## Pressure needed for a target Debye temperature in LiCoO2 (R-3m)

Task: find the pressure at which the Debye temperature of LiCoO2 (R-3m) reaches 767.65 K, within 4.00 K. Calculations with PBEsol in VASP. Runs are available only at 0, 5, 10 and 15 GPa.

At 0 GPa: 703.01 K. Result of the first run is below the target. That run already sat at the limit of the range, so the search can only move one way. 10 GPa gives 765.34 K. The result is close enough to 767.65 K. Search ends.